### Ta3NbO10 (Pmm2): volume per atom controlled by biaxial strain in the (100) plane

For Ta3NbO10 (Pmm2), the biaxial strain in the (100) plane is sought at which the volume per atom comes to 12.388 Å³ (within 0.030 Å³). The runs use PET-OMAD-S in UPET. Runs are possible only at the following settings: -1, 0, +1 and +2 %.

First run: +2 %, giving 12.830 Å³. The result so far is too high. As stretching a crystal usually gives it more volume, the search moves to 0 %, which yields 12.380 Å³. This meets the target: 0 % gives 12.380 Å³, after two runs.